Lattice parameter a of ScInN2 (R-3m) as a function of pressure

This search seeks the pressure at which the lattice parameter a of ScInN2 (R-3m) equals 3.225 Å within 0.002 Å, computed with PET-MAD-S 1.6 in UPET 0.3.1. The accessible settings are restricted to 0, 2, 4 and 8 GPa.

Starting at 0 GPa gives 3.245 Å. Because pressure usually shortens the lattice parameters, a value that is too high points to 2 GPa. It gives 3.234 Å.

The linear estimate is about 3.6 GPa. Its nearest available setting, 4 GPa, returns 3.224 Å. This is within tolerance of the target, and no further runs are needed.